### The minimum direct gap of Al2AsP (R3m) as a function of biaxial strain in the (0001) plane: search for the target value

The biaxial strain in the (0001) plane at which the minimum direct gap of Al2AsP (R3m) reaches 1.83 eV within 0.05 eV is sought. It is determined by LDA calculations with Quantum ESPRESSO 7.5. Structures relaxed beforehand with PBEsol were used. Results can be obtained at -1, 0, +1 and +2 % and at no intermediate or additional settings.

The first run, at 0 %, gives 2.06 eV. Since the result is too high and one run does not show the direction, +2 % is tried next. The result is 1.71 eV. A straight line through the last two runs reaches the target at about +1.3 %. The nearest available setting is +1 %, which gives 1.94 eV. No setting meets the target. The target of 1.83 eV lies between the results for the neighbouring settings +1 % and +2 %, but neither result is within the tolerance. The closest is +1 %, with 1.94 eV. A straight-line interpolation between the two reaches the target at about +1.5 %.